Our task is to find, among 8 crystals of space group Imma, a crystal whose Young's modulus equals 214 GPa within 6 GPa. Calculations with MACE-MPA-0 in MACE are carried out for one candidate at a time. We begin from the values of mean nearest-neighbour distance found in earlier calculations, which are given for each candidate in the table.

\begin{tabular}{lr}
\hline
candidate & mean nearest-neighbour distance (Å) \\
\hline
HfSnS4 & 2.570 \\
Ta2ZnCdO7 & 2.041 \\
TiSnS4 & 2.479 \\
FeCoB2 & 1.951 \\
ZrSnS4 & 2.585 \\
ThBi & 3.344 \\
ScPdRu & 2.723 \\
MgZnGeS4 & 2.436 \\
\hline
\end{tabular}

Earlier results for crystals of space group Imma show that those with a larger mean nearest-neighbour distance mostly have a lower Young's modulus. This guides the choice of the next candidate. We begin with FeCoB2, for which the calculation gives 389 GPa. The value lies above the target, which points to a crystal with a larger mean nearest-neighbour distance. For HfSnS4, with 2.570 Å, the result is 60 GPa. Joining the last two results by a straight line, we expect the target at a mean nearest-neighbour distance of roughly 2.280 Å. Among the candidates left, MgZnGeS4 (2.436 Å) is nearest, and its result is 53 GPa. Contrary to the guide, the value for MgZnGeS4 departs from the target. The mean nearest-neighbour distance does not account for everything, and the search is continued. As the result is too low, we proceed to Ta2ZnCdO7, whose mean nearest-neighbour distance of 2.041 Å is smaller. The calculation gives 210 GPa. This crystal is therefore the one sought, and the search ends here.